CdO (rock salt): setting shear modulus by share of Cd replaced by Zn

Search over share of Cd replaced by Zn for CdO (rock salt). Target shear modulus: 67.1 GPa ± 1.0 GPa. Method MACE-MPA-0, program MACE 0.3.16. We can compute at 0, 25, 50, 75 and 100 %, and at no setting in between.

Run 1: 0 %, result 42.1 GPa.

Run one sat at the edge of the available settings and came out too low. With one side left to search, 25 % is next. Result: 47.4 GPa.

The step went the right way but too little. At 50 % the result is 52.6 GPa.

Right direction, not far enough. Next run at 75 %: 52.7 GPa.

Continuing past the last setting, 100 % gives 67.0 GPa.

67.0 GPa at 100 % is within tolerance. Search closed after five runs.